For MnFeNi6 (Cmmm), the biaxial strain in the (001) plane giving a maximum atomic spin moment of 3.181 μB within 0.005 μB is searched for, using PBEsol as implemented in VASP 6.6.1. The settings considered here are restricted to -1.5, 0, +1.5 and +3 %.

The search is begun at 0 %, where 3.219 μB is found.

This value is too high, and a single run does not show in which direction to proceed, so a second run is made at +1.5 %. It gives 3.250 μB.

A linear estimate from the last two runs places the target near -1.8 %. The closest setting available is -1.5 %, and it yields 3.181 μB.

This lies within the tolerance, and the search was concluded after three runs.